**Finding the biaxial strain in the plane normal to [001] that gives In2HgTe4 (I-4) a chosen volume per atom**

Below, the biaxial strain in the plane normal to [001] is varied for In2HgTe4 (I-4) until its volume per atom lies within 0.1 Å³ of 35.1 Å³. The calculations were done in the unnamed plane-wave code with PBEsol. Keep in mind that runs exist for 0, +0.75, +1.5 and +2.25 % only.

Starting at 0 %, we obtain 34.4 Å³. The value so far is too low. Since stretching a crystal usually gives it more volume, the next run moves to +0.75 %, which gives 34.6 Å³. From a linear estimate based on the last two runs, the target should lie at about +2.62 %. Running at +2.25 %, the closest available setting, gives 35.1 Å³. This is within the tolerance, so the search stops here.

The runs described so far are summarised below, in the order in which they were made.

```
strain (%)  volume per atom (Å³)
0                           34.4
0.75                        34.6
2.25                        35.1
```